The aim was to find which of 12 crystals of space group P3m1 has a minimum direct gap of 2.357 eV to within 0.200 eV. Candidates were calculated one after another with SIESTA 5.4.2 at the PBEsol level. The atomic positions and cell parameters had been optimized with r2SCAN before these calculations were performed.

The mean atomic mass of each candidate, which is already known, is listed in the following table.

| candidate | mean atomic mass (u) |
|---|---|
| YAgTe2 | 113.0 |
| Cd2SeS | 84.0 |
| Si3CO8 | 18.7 |
| LuMgCuAs2 | 82.5 |
| HfSi3O8 | 32.6 |
| AlGaInAs3 | 72.7 |
| ScGaN2 | 35.7 |
| Mg4SiSnO8 | 26.6 |
| Si3GeO8 | 23.7 |
| ZrHfTiO6 | 46.0 |
| Mg4TiSiO8 | 21.5 |
| ScInO3 | 41.6 |

Among crystals of space group P3m1, a higher mean atomic mass has been found in earlier results to go mostly with a smaller minimum direct gap, and the selection was guided accordingly.

1. The first candidate was HfSi3O8, for which a minimum direct gap of 4.939 eV was obtained.
2. This result is too high, so a crystal with a higher mean atomic mass was chosen next: AlGaInAs3, whose mean atomic mass is 72.7 u. It gave 0.258 eV.
3. A straight line through the last two results put the target at a mean atomic mass of about 54.7 u. Of the candidates left, ZrHfTiO6 came nearest, at 46.0 u, and gave 2.009 eV.
4. Fitting a straight line to the last two results pointed to a mean atomic mass of about 40.7 u. Next was ScInO3, with 41.6 u, the nearest available. Result: 2.099 eV.
5. This result is too low, so a crystal with a lower mean atomic mass was chosen next: ScGaN2, whose mean atomic mass is 35.7 u. It gave 2.220 eV.

With this value, the crystal sought was found, and no further candidates were examined.